### Screening crystals of three elements for a specified elastic constant C13

Target: an elastic constant C13 of 42.8 GPa ± 3.0 GPa. Candidates: 8 crystals of three elements. Method: PBE, VASP, one candidate per run.

For each candidate, the mean nearest-neighbour distance is already available from previous calculations, as follows.

| candidate | structure | mean nearest-neighbour distance (Å) |
|---|---|---|
| AlInS3 | R-3 | 2.4487 |
| La2ZnAu | P4/mmm | 3.2684 |
| Al5Ni2Cu3 | P4/mmm | 2.5360 |
| GaAlAs2 | R3m | 2.4843 |
| Al3AsP2 | I-4m2 | 2.4062 |
| Li2SnN2 | P-3m1 | 2.1125 |
| TiAlN2 | P-4m2 | 1.9431 |
| BaPbO2 | P4/mmm | 2.7027 |

Within crystals of three elements, the mean nearest-neighbour distance and the elastic constant C13 have so far tended to move in opposite directions, those with a larger mean nearest-neighbour distance mostly having a lower elastic constant C13. This informs the selection.

First to be calculated is TiAlN2, with 145.8 GPa.

Above target. Next: La2ZnAu, larger mean nearest-neighbour distance (3.2684 Å). Result: 41.9 GPa.

That identifies the crystal in question, and the search stops here.